Sought: the strain along [001] under uniaxial stress at which Fe2MoB4 (Immm) has a transverse strain of 0.41 %, within 0.04 %. Calculations with MACE-MPA-0 in MACE 0.3.16. Of all settings, only -1.5, -0.75, +0.75 and +1.5 % can be used for runs.

First run at -0.75 % gives 0.21 %. It is known that a crystal that is stretched in one direction usually shrinks across it. With the value too low, this favours -1.5 %, which gives 0.44 %. That matches 0.41 % within tolerance, and the search stops here, after two runs. The setting for exactly 0.41 %, interpolated between runs, is about -1.402 %.